**Determination of the shear strain between [001] and [110] at which LiBr (rock salt) attains a specified band gap**

The aim is a band gap of 6.966 eV (tolerance 0.010 eV) for LiBr (rock salt), to be reached by adjusting the shear strain between [001] and [110]. All runs are carried out with VASP at the G0W0@PBE level. The calculations were performed on structures previously relaxed at the PBE level. The available settings are restricted to 0, +1.8, +3.6 and +5.4 %.

The first run, at 0 %, gives 7.131 eV. The first run was made at an extreme of the available settings, and the value obtained was too high. Only the settings on one side therefore remain, and +1.8 % is taken next. It gives 7.071 eV. A linear estimate from the last two results places the target near +4.9 %. The closest setting available is +5.4 %, which yields 6.938 eV. As the target is enclosed by the runs at +1.8 % and +5.4 %, the intermediate setting +3.6 % is chosen. It gives 7.007 eV. The results for +3.6 % and +5.4 %, two adjacent settings, bracket the target of 6.966 eV, yet neither lies within the tolerance, so no setting can be given. Of the two, +5.4 % comes closest, with 6.938 eV. The target is reached at about +4.7 % when a straight line is drawn between the two results.